## Tuning the mean nearest-neighbour distance of TaAlGe2O6 (P4/mmm) by pressure

I wanted to find the pressure at which TaAlGe2O6 (P4/mmm) had a mean nearest-neighbour distance of 1.987 Å, to within 0.003 Å, and ran CHGNet 0.3.0 calculations in the chgnet package to find it. The set of settings open to calculation was 0, 5, 10 and 20 GPa, and nothing else.

I started at 0 GPa, which gave 2.019 Å.

With the result too high, I used the fact that pressure usually brings the atoms closer together to pick the side of the next step. 5 GPa gave 2.003 Å.

A straight line through the last two runs reached the target at about 10.0 GPa. The nearest available setting was 10 GPa, which gave 1.987 Å.

With that run inside the tolerance, the search was complete after three runs.